At which strain along [010] under uniaxial stress does the volume per atom of Sr2HfTiO6 (Amm2) reach 13.331 Å³, within 0.010 Å³? To answer this, we ran MACE-MPA-0 calculations in MACE 0.3.16. Keep in mind that results exist only at -4.5, -3, -1.5 and 0 %.

The search begins at 0 %, with a result of 13.437 Å³. So far the result is too high. We know that stretching a crystal usually gives it more volume, so the search moves to -1.5 %. That run gives 13.332 Å³. This lands within the tolerance around the target of 13.331 Å³, so no further runs are needed.